### Finding the biaxial strain in the (10-10) plane that gives Hf (hcp) the wanted maximum zone-centre phonon frequency without LO shift

At what biaxial strain in the (10-10) plane does Hf (hcp) reach a maximum zone-centre phonon frequency without LO shift of 101.4 cm⁻¹, within 1.0 cm⁻¹? To find out, I run calculations with r2SCAN in VASP 6.6.1. The calculations can be set up at -1.5, -0.75, 0, +0.75 and +1.5 %, and at no other settings.

I start at 0 %, which gives 93.2 cm⁻¹. That is lower than wanted. A second run at +0.75 %, to find the direction, gives 88.1 cm⁻¹. A straight line through the last two runs reaches the target at about -1.21 %. The nearest available setting is -1.5 %, which gives 109.6 cm⁻¹. A linear estimate from the last two points puts the target near -0.64 %. I run at -0.75 %, the closest setting, and get 101.2 cm⁻¹. With this result inside the tolerance, the search is complete after four runs.